To find where the minimum direct gap of YAlO3 (R32) equals 4.76 eV within 0.01 eV, we vary the strain along [1-100] under uniaxial stress and calculate each setting with r2SCAN in the unnamed plane-wave code. We compute this quantity only at -1.2, 0, +1.2 and +2.4 %.

At 0 %, the calculation yields 4.95 eV.

A second run at +2.4 % gives 4.76 eV. It is needed because the first value is too high and one run does not show which way to move. The result meets the tolerance, and no further runs are needed.